**Finding the biaxial strain in the (11-20) plane that gives TiB2 (P6/mmm) a chosen density**

This search uses SevenNet-0 in SevenNet to find the biaxial strain in the (11-20) plane at which TiB2 (P6/mmm) reaches a density of 4.61 g/cm³ within 0.01 g/cm³. The calculations can only be run at the following settings: -3, -2, -1 and 0 %.

To start, we try 0 %, which gives 4.48 g/cm³. The result so far is too low. Since stretching a crystal usually lowers its density, the next setting should lie on the side that corrects this, so we ran −1 %, which gave 4.53 g/cm³. From a linear estimate based on the last two runs, about −2.6 % should reach the target. The closest setting available is −3 %, giving 4.65 g/cm³. Assuming the result changes linearly through the last two runs, the target lies at about −2.3 %. Using the nearest possible setting, −2 %, we obtain 4.59 g/cm³. The search ends without a setting that meets the target. The target of 4.61 g/cm³ lies between the results for −3 % and −2 %, which are neighbouring settings, but neither result is within the tolerance. The closer of the two is −2 %, with 4.59 g/cm³. A straight line between the two results reaches the target at about −2.3 %.